Among 11 point defects in crystals that contain magnesium, one was sought with a gap between filled and empty levels of 3.434 eV, within 0.200 eV. The HSE06 calculations, run in VASP, took one candidate at a time.

Earlier calculations had already given the change in volume per atom of each candidate, as listed below.

| candidate | crystal structure | defect | change in volume (%) |
|---|---|---|---|
| Mg2C3 | Pnnm | 16.7% O | 1.3 |
| MgGeO3 | R-3 | 16.7% S | 21.2 |
| MgTe | wurtzite | 4.17% Be | -1.7 |
| MgHgTe2 | I-42d | 25% Ag | -0.9 |
| Ba2MgAs2 | Cmc2_1 | Rb-doped, cell of 30 atoms | 0.2 |
| Li2Mg2BiAs | P-4m2 | 25% Sn | -0.4 |
| BaMgF4 | Cmc2_1 | 12.5% Cl | 13.8 |
| Mg3BN3 | P4/mmm | P-doped, cell of 56 atoms | 3.7 |
| Mg8SiGe3 | Pm-3m | Bi-doped, cell of 24 atoms | 2.9 |
| MgSe | zinc blende | Cl-doped, cell of 54 atoms | 0.0 |
| MgAl2O4 | spinel | 12.5% Se | 11.8 |

The choice of candidates drew on a pattern seen earlier in point defects in crystals that contain magnesium: where the change in volume per atom was larger, the gap between filled and empty levels was mostly larger as well.

1. P-doped Mg3BN3 was calculated first. Its gap between filled and empty levels came to 0.679 eV.
2. Too low, and the search moved to a larger change in volume per atom, choosing MgAl2O4 with 12.5% Se (11.8 %), which gave 3.623 eV.

That was close enough to 3.434 eV, so this crystal was the one the search had been looking for. It took two runs.